### Tuning the mean nearest-neighbour distance of K2InAuI6 (P4/mmm) by pressure

Calculations with PBE, done in Quantum ESPRESSO 7.5, are used to find the pressure at which the mean nearest-neighbour distance of K2InAuI6 (P4/mmm) comes to 2.99 Å, within a tolerance of 0.01 Å. For reference, the available settings are 0, 2, 4 and 6 GPa, and no others.

At 4 GPa, the first calculation yields 3.03 Å. The value so far is too high. Since pressure usually brings the atoms closer together, the next run moves to 6 GPa, which gives 2.99 Å. With this, the target of 2.99 Å is reached within the tolerance, and no further runs are needed.